SnO2 (P4_2/nmc): finding the share of Sn replaced by Zr that gives a target band gap

Using PBE in SIESTA, we searched for the share of Sn replaced by Zr at which SnO2 (P4_2/nmc) has a band gap of 0.66 eV, within 0.20 eV. Only 0, 25, 50, 75 and 100 % are available as settings for the runs.

The first run, at 75 %, gives 3.62 eV. Since the result is too high, we tried 25 % to see the trend. It gives 1.62 eV. The linear estimate is 1 %. The nearest setting we can use is 0 %. It gives 0.69 eV. The result is close enough to 0.66 eV, so no further runs were needed.